Here we search 14 crystals that contain gallium for a band gap of 1.7 eV within 0.1 eV. We run PW91 calculations in GPAW, one candidate after the other.

Before starting, it helps to look at what is already known. The volume per atom of each candidate has been calculated before and is given below.

| candidate | volume per atom (Å³) |
|---|---|
| GaInN2 (P3m1) | 13.969 |
| GaP (rock salt) | 17.357 |
| GaIn3Se4 (I-42m) | 27.733 |
| GaAuAsP (P3m1) | 22.889 |
| GaN (wurtzite) | 12.106 |
| AlGaInAs3 (Imm2) | 25.439 |
| MgZnGa4O8 (F-43m) | 10.852 |
| Ga6As5N (P31m) | 21.427 |
| Ga2SbAs (Pmc2_1) | 26.794 |
| ScGa3O6 (R3) | 10.611 |
| Al2Ga4As5P (Cm) | 23.290 |
| Ga5InSb3P3 (Pm) | 26.127 |
| Al2Ga2AsP3 (Fmm2) | 21.665 |
| GaP (wurtzite) | 21.237 |

For crystals that contain gallium, earlier results give a useful rule: the volume per atom and the band gap mostly move in opposite directions, so a larger volume per atom points to a smaller band gap. We let this guide the search.

Our first calculation is for Al2Ga4As5P, with a result of 0.7 eV.

That is too low, so we turn to a crystal with a smaller volume per atom: GaInN2, with 13.969 Å³. It gives 0.2 eV.

This is a reminder that volume per atom is only a guide. The result for GaInN2 went the wrong way, and the search goes on. We fell short, so next comes ScGa3O6, whose volume per atom of 10.611 Å³ is smaller. Its result is 3.0 eV.

From the last two results, a straight line suggests a volume per atom of roughly 12.170 Å³. Among the candidates still open, GaN is closest with 12.106 Å³. It gives 1.6 eV.

So this crystal fits the target within the tolerance, and we stop here.